## Looking through crystals of space group I4/mmm for the right formation energy

Which of these 10 crystals of space group I4/mmm has a formation energy of -0.457 eV/atom, within 0.070 eV/atom? We calculate the formation energy one candidate at a time with PBEsol in GPAW. For each candidate, the mean nearest-neighbour distance is known from calculations done before. The values are:

| candidate | mean nearest-neighbour distance (Å) |
|---|---|
| Ba2PdPbO4 | 2.275 |
| AgTeSe2 | 2.813 |
| YRh2Ge2 | 2.576 |
| Ti2Nb2CN3 | 2.140 |
| AlFeCoNi | 2.448 |
| Zr4CN3 | 2.277 |
| ScNi2Ge2 | 2.441 |
| LaNi2Si2 | 2.490 |
| ZrFe2Ge2 | 2.433 |
| TaNiGe2 | 2.652 |

In earlier results for crystals of space group I4/mmm, those with a larger mean nearest-neighbour distance have tended to show a higher formation energy, and we use that to choose the next candidate. Starting with AlFeCoNi, we get a formation energy of -0.319 eV/atom. Too high. Going to a smaller mean nearest-neighbour distance, we tried ZrFe2Ge2 (2.433 Å) and got -0.421 eV/atom. With that, we have found the crystal we wanted, and no further candidates need checking.